## Tuning the density of GaInAs2 (P-4m2) by biaxial strain in the (001) plane

Using VASP with PBE, we searched for the biaxial strain in the (001) plane that brought the density of GaInAs2 (P-4m2) to 5.17 g/cm³, within a tolerance of 0.01 g/cm³. Only the settings -1.5, -0.75, 0, +0.75 and +1.5 % were available for the calculations.

The search began at 0 %, which gave 5.21 g/cm³.

Because stretching a crystal usually lowers its density and the last result was too high, the search proceeded to +0.75 %. This run gave 5.17 g/cm³.

The run at +0.75 % gave 5.17 g/cm³, which met the target of 5.17 g/cm³, after two runs in total.